Target: a density of 12.3 g/cm³, within 0.2 g/cm³, among 12 crystals that contain rhodium. Each candidate is calculated in turn with r2SCAN in the unnamed plane-wave code. The mean atomic mass of every candidate is already known and is listed below.

```json
[
  {"candidate": "RhIrMo6", "structure": "Pm-3", "mean atomic mass (u)": 108.9},
  {"candidate": "Al2NiRh", "structure": "Heusler", "mean atomic mass (u)": 53.9},
  {"candidate": "LaRh3B2", "structure": "P6/mmm", "mean atomic mass (u)": 78.2},
  {"candidate": "NaLi2Lu3Rh3Sb3", "structure": "Imm2", "mean atomic mass (u)": 103.0},
  {"candidate": "NbAlRhMo", "structure": "P4mm", "mean atomic mass (u)": 79.7},
  {"candidate": "Al4CuRh5", "structure": "P4/mmm", "mean atomic mass (u)": 68.6},
  {"candidate": "V3Rh5", "structure": "Amm2", "mean atomic mass (u)": 83.4},
  {"candidate": "Al2RhMo", "structure": "P4/mmm", "mean atomic mass (u)": 63.2},
  {"candidate": "RhBi", "structure": "NiAs type", "mean atomic mass (u)": 155.9},
  {"candidate": "MnZnNiRh", "structure": "Pmmm", "mean atomic mass (u)": 70.5},
  {"candidate": "RhSb2", "structure": "P2_1/c", "mean atomic mass (u)": 115.5},
  {"candidate": "PtRhPb4", "structure": "I422", "mean atomic mass (u)": 187.8}
]
```

Among crystals that contain rhodium, a higher mean atomic mass has mostly gone with a higher density in earlier results, and the search uses this as a guide.

A first calculation for Al2NiRh returns 7.1 g/cm³. Too low. Moving to a higher mean atomic mass, the next candidate is RhBi (155.9 u), which gives 12.3 g/cm³. The crystal meets the requirement, so no further candidates are checked. Total: two runs.